Calculations with PBE in VASP are used to establish the biaxial strain in the (0001) plane that gives Hg2SeS (P3m1) a volume per atom of 28.6 Å³, to within 0.1 Å³. No settings other than -3, -2, -1 and 0 % are available for runs.

The initial run is carried out at -2 % and gives 28.2 Å³. Because stretching a crystal usually gives it more volume, a value that is too low indicates on which side the search should continue. Accordingly, -1 % is tried next, and 28.6 Å³ is obtained. With this result inside the tolerance, the search is complete after two runs.